In this example we wanted to know at which biaxial strain in its plane the mean nearest-neighbour distance of TaMoTe4 (single layer) reached 2.7748 Å, within 0.0010 Å. We answered this with PET-MAD-S 1.6 calculations in UPET. We restricted ourselves to 0, +1, +2 and +3 %, because no calculations could be carried out at any other setting.

Our first run was at 0 %. It gave 2.7581 Å. At this point the value was too low. We knew that stretching a crystal usually moves its atoms apart, so we chose +1 % as the next setting, on the side that this pointed to. It gave 2.7658 Å. A linear estimate from the last two runs put the target near +2.2 %. We used +2 %, the closest setting we could take, and obtained 2.7741 Å. That met the target: at +2 % the value was 2.7741 Å. We needed three runs in total to reach 2.7748 Å.